I look among 14 crystals of space group R-3 for one with a band gap of 0.737 eV, to within 0.100 eV. Each candidate is calculated in turn with PBEsol in GPAW 26.7.0. I collect the mean nearest-neighbour distance of each candidate from earlier calculations in the table below.

```
candidate,mean nearest-neighbour distance (Å)
LaZn2SbO6,2.0347
Mo6SbTe8,2.7080
Mg3WO6,1.9473
CaHgC2O6,1.5049
TiGeO3,1.9212
Y2ScAlO6,1.9869
NbAl10Co,2.6772
Sr3WO6,2.0920
ZrTiTa12,2.8227
PdSnCl6,2.4417
ScCu3Se3,2.4370
Ge,2.4845
AlAgGe2O6,1.9639
Ca3WO6,2.0382
```

Among crystals of space group R-3, a larger mean nearest-neighbour distance has mostly gone with a smaller band gap in earlier results, so I let the mean nearest-neighbour distance guide my choice. The first crystal I calculate is Sr3WO6, with a band gap of 3.273 eV. The result is too high. Next is Mo6SbTe8, with a mean nearest-neighbour distance of 2.7080 Å, which is larger. It gives 0.000 eV. Linear estimate: a mean nearest-neighbour distance of about 2.5693 Å. Among the remaining crystals Ge comes closest at 2.4845 Å. It gives 0.000 eV. Too low. I switch to a smaller mean nearest-neighbour distance, choosing ScCu3Se3 at 2.4370 Å: 0.737 eV. It matches 0.737 eV within the tolerance, so this is the crystal I wanted.